**The ionisation energy across films that contain nitrogen and the search for a chosen value**

The question addressed here is which of 11 films that contain nitrogen has an ionisation energy of 5.80 eV, within 0.10 eV. The ionisation energy is calculated with r2SCAN in VASP 6.6.1 for one candidate at a time.

As a starting point, the table below collects the band gap of each candidate, as obtained in earlier calculations.

```json
[
  {"candidate": "ScInN2(010)", "crystal structure": "Pmmn", "film": "9.2 Å", "band gap (eV)": 1.730},
  {"candidate": "GaAlN2(100)", "crystal structure": "Pca2_1", "film": "10.9 Å", "band gap (eV)": 2.583},
  {"candidate": "CsCSN(100)", "crystal structure": "Pnma", "film": "4.1 Å", "band gap (eV)": 4.948},
  {"candidate": "CdSiSbN(11-20)", "crystal structure": "P3m1", "film": "9.8 Å", "band gap (eV)": 0.978},
  {"candidate": "Ca2BrN(11-20)", "crystal structure": "R-3m", "film": "3.7 Å", "band gap (eV)": 1.415},
  {"candidate": "Sr3CrN3(0001)", "crystal structure": "P6_3/m", "film": "5.2 Å", "band gap (eV)": 0.495},
  {"candidate": "Hf2N2O(001)", "crystal structure": "C2/c", "film": "4.8 Å", "band gap (eV)": 0.745},
  {"candidate": "NaCNO(11-20)", "crystal structure": "R3m", "film": "6.9 Å", "band gap (eV)": 5.204},
  {"candidate": "YSc2In3N6(100)", "crystal structure": "C2/m", "film": "20.9 Å", "band gap (eV)": 1.769},
  {"candidate": "Al7As5N2(110)", "crystal structure": "–", "film": "14 Å, N at the surface", "band gap (eV)": 0.308},
  {"candidate": "In3AsPN(11-20)", "crystal structure": "P3m1", "film": "6.0 Å", "band gap (eV)": 0.693}
]
```

For films that contain nitrogen, earlier results indicate that a larger band gap mostly comes with a higher ionisation energy. This relation is used to direct the search.

1. The first candidate is Sr3CrN3(0001), and its ionisation energy is calculated to be 2.28 eV.
2. Because the value is below the target, CsCSN(100) is tried next, since its band gap of 4.948 eV is larger. It returns 6.08 eV.
3. Because the value exceeds the target, GaAlN2(100) is tried next, since its band gap of 2.583 eV is smaller. It returns 5.84 eV.

This is accordingly the crystal that the search set out to find.